At which biaxial strain in its plane does the minimum direct gap of BiSbTe3 (single layer) reach 1.017 eV, within 0.007 eV? This is answered by calculations with revPBE in FLEUR MaX-R8.1. The crystal structures were relaxed beforehand with LDA. Only the settings 0, +1.5, +3 and +6 % can be computed.

At 0 %, the starting point, the result is 1.103 eV. An extreme setting was used first, and the value it produced is above the target. Because no setting lies further out, the search proceeds inward to +3 %, which gives 1.019 eV. The target is reached within the tolerance after two runs, and the search ends here.